We look for a mean nearest-neighbour distance of 2.49 Å, within 0.03 Å, among 8 crystals of space group Pnma. Each candidate gets its own r2SCAN+rVV10 calculation in VASP 6.6.1. For guidance, here is the known mean atomic mass of each candidate:

```
candidate,mean atomic mass (u)
SnICl,94
GeICl,78
MoO3,36
PbICl,123
HgO,108
RhGe,88
ScGaO3,33
BiSBr,107
```

For crystals of space group Pnma, mean atomic mass and mean nearest-neighbour distance mostly rise together in earlier results. A higher mean atomic mass thus points to a larger mean nearest-neighbour distance. This rule is limited to crystals of space group Pnma.

1. For the first candidate, MoO3, the mean nearest-neighbour distance is 1.76 Å.
2. Too low. Next comes RhGe, whose mean atomic mass is higher at 88 u. Its result is 2.47 Å.

The result matches the target within the tolerance. The search ends with this crystal after two runs.